## Target transverse strain for Mg3N2O8 (P2_1/c): search over strain along [001] under uniaxial stress

Calculations with PBE in VASP are used to determine the strain along [001] under uniaxial stress at which the transverse strain of Mg3N2O8 (P2_1/c) equals -0.339 %, within 0.040 %. Runs can be performed at -2, -1, +1 and +2 %, and at no other setting.

At -2 %, the first run yields 0.361 %.

It is known that a crystal that is stretched in one direction usually shrinks across it. As the value was too high, the search moved to -1 %, and the result was 0.198 %.

From a straight line through the two latest runs, the target lies at about +2.3 %. The nearest setting available is +2 %. It gives -0.415 %.

Since the results at -1 % and +2 % bracket the target, a run is made at +1 %, which lies between them. It gives -0.204 %.

Neither +1 % nor +2 % gives a result within the tolerance of the target value, although the target of -0.339 % lies between their results and no setting lies between them. The best available result is -0.415 %, at +2 %. By linear interpolation, the target would be reached near +1.6 %.